Runs with MACE-MPA-0 in MACE are used to pin down the strain along [100] under uniaxial stress at which the uniaxial stress of LaYCu2Sb4 (P4mm) equals 1.805 GPa, to within 0.200 GPa. We can run at -2.4, -1.2, +1.2 and +2.4 % and at no other settings.

A first calculation at −1.2 % comes out at −1.030 GPa. Because more stretching needs more tensile stress, and the current value is too low, +1.2 % is the setting to try next. It gives 0.988 GPa. By a linear estimate the target sits at about +2.2 %, so the next run is at the nearest available setting, +2.4 %. Result: 1.940 GPa. That is within the tolerance of the target, so the search stops here after three runs.